For NiSi2 (fluorite), the strain along [001] under uniaxial stress was sought at which the calculated density equals 4.875 g/cm³ within 0.004 g/cm³. All runs used PET-MAD-S 1.6 in UPET. At -1.5, 0, +1.5 and +3 %, and at no other setting, runs could be performed.

The search begins at 0 %, where the result is 4.929 g/cm³. Given that stretching a crystal usually lowers its density, and that the value so far is too high, the next setting is +1.5 %. It gives 4.901 g/cm³. Next, +3 % is chosen as the available setting nearest to +2.9 %, where a straight line through the last two results meets the target. It gives 4.874 g/cm³. The result meets the target of 4.875 g/cm³ within the tolerance, which ends the search.